For MgCo6P4 (P-6m2), we searched for the strain along [0001] under uniaxial stress that brings the mean nearest-neighbour distance to 2.2518 Å, allowing a deviation of 0.0006 Å, using r2SCAN as implemented in VASP 6.6.1. Runs are available at -1, 0, +1 and +2 % and at no other settings.

Beginning at -1 %, we find 2.2557 Å. Because the first run was already at a limit of the range and came out too high, the remaining choices all fall on one side. +1 % was next in line and produced 2.2477 Å.

Following a straight line through the two most recent runs, we expect the target around 0.0 %. At 0 %, the nearest available setting, we obtain 2.2517 Å. The result falls within the tolerance, so this setting is the one we keep.